## Biaxial strain in the (001) plane required for a target minimum direct gap in Zn2SeS (P-4m2)

Calculations with PBEsol in Quantum ESPRESSO determine the biaxial strain in the (001) plane at which the minimum direct gap of Zn2SeS (P-4m2) comes to 1.496 eV, within 0.010 eV. The available settings are limited to 0, +1.5, +3 and +4.5 %.

The run at 0 % comes first and gives 1.555 eV.
The starting setting lay at the limit of the range, and its value exceeded the target. All remaining candidates lay on one side of it. +1.5 % was tried next and gave 1.496 eV.
The value is close enough to the target, so no further run is needed. The search took two runs.